To find which of 14 crystals of space group P4/mmm has a formation energy within 0.080 eV/atom of -1.848 eV/atom, I calculated the candidates in turn with MS-PBEl, using VASP. For each candidate, the mean nearest-neighbour distance is known from calculations done before:

| candidate | mean nearest-neighbour distance (Å) |
|---|---|
| In4NiPd | 2.698 |
| In4AuPd | 2.783 |
| TaMo5 | 2.734 |
| CeSnO4 | 2.267 |
| BaAl2SnO6 | 2.018 |
| TaNbAl6 | 2.721 |
| TaAl6Cu | 2.761 |
| NaSr2AuO4 | 2.216 |
| CdSnS2 | 2.823 |
| In4CoPd | 2.689 |
| NbMo5 | 2.735 |
| TiTaAl6 | 2.719 |
| Sr2LiAuO4 | 2.189 |
| TaVAl6 | 2.695 |

Among crystals of space group P4/mmm, a larger mean nearest-neighbour distance has mostly gone with a higher formation energy in earlier results. I let that steer which candidate to try. I began with NbMo5 and found a formation energy of -0.061 eV/atom. The result exceeded the target, and a candidate with a smaller mean nearest-neighbour distance was chosen, Sr2LiAuO4 at 2.189 Å. This gave -1.874 eV/atom. So this is the crystal I was looking for, and I stopped after two runs.